Among 11 crystals that contain gallium, which has a maximum zone-centre phonon frequency without LO shift of 221.23 cm⁻¹, within 20.00 cm⁻¹? We calculate the maximum zone-centre phonon frequency without LO shift for one candidate after another with PET-OMAD-S+D3(BJ) in UPET. The table lists the mean nearest-neighbour distance of every candidate, taken from earlier calculations.

```json
[
  {"candidate": "GaB5N6", "structure": "P-62m", "mean nearest-neighbour distance (Å)": 1.486},
  {"candidate": "ScAl4GaN6", "structure": "Cm", "mean nearest-neighbour distance (Å)": 1.898},
  {"candidate": "AlGa3InN5", "structure": "Cm", "mean nearest-neighbour distance (Å)": 1.983},
  {"candidate": "GaN", "structure": "wurtzite", "mean nearest-neighbour distance (Å)": 1.935},
  {"candidate": "GaSb", "structure": "wurtzite", "mean nearest-neighbour distance (Å)": 2.610},
  {"candidate": "Ga3AlN4", "structure": "R3m", "mean nearest-neighbour distance (Å)": 1.914},
  {"candidate": "ScAl2GaN4", "structure": "R-3m", "mean nearest-neighbour distance (Å)": 2.065},
  {"candidate": "Al5GaP4N2", "structure": "Cm", "mean nearest-neighbour distance (Å)": 2.082},
  {"candidate": "Be2GaN2Cl", "structure": "P-6m2", "mean nearest-neighbour distance (Å)": 1.883},
  {"candidate": "Ga5SbAs4", "structure": "Cm", "mean nearest-neighbour distance (Å)": 2.443},
  {"candidate": "AlGaInP3", "structure": "Imm2", "mean nearest-neighbour distance (Å)": 2.376}
]
```

In earlier results for crystals that contain gallium, crystals with a larger mean nearest-neighbour distance mostly have a lower maximum zone-centre phonon frequency without LO shift. This rule, which applies to crystals that contain gallium, directs the search.

Start with ScAl4GaN6. The result is 792.23 cm⁻¹. This result is too high. A crystal with a larger mean nearest-neighbour distance is tried next. That is Ga5SbAs4, with a mean nearest-neighbour distance of 2.443 Å. It gives 266.51 cm⁻¹. The result exceeds the target. We therefore choose GaSb, whose mean nearest-neighbour distance is larger (2.610 Å), and obtain 224.90 cm⁻¹. The result for GaSb, 224.90 cm⁻¹, satisfies the condition. The search ends after three runs.